## Finding the pressure that gives MoTeO6 (P4/mmm) a chosen lattice parameter c

The question is at which pressure the lattice parameter c of MoTeO6 (P4/mmm) reaches 3.717 Å, within 0.010 Å. Calculations with PBE in GPAW 26.7.0 are used to answer it. Calculations are available only at 0, 5, 10 and 20 GPa.

The first setting tried is 5 GPa. It gives 3.770 Å. The value so far is too high. It is known that pressure usually shortens the lattice parameters. The next run therefore uses 20 GPa, which gives 3.695 Å. With the target between the values at 5 GPa and 20 GPa, the search moves to 10 GPa. This run gives 3.743 Å. The neighbouring settings 10 GPa and 20 GPa bracket the target of 3.717 Å. Neither result lies within the tolerance. The closer of the two is 20 GPa, with 3.695 Å. A straight line between the two results reaches the target at about 15.4 GPa.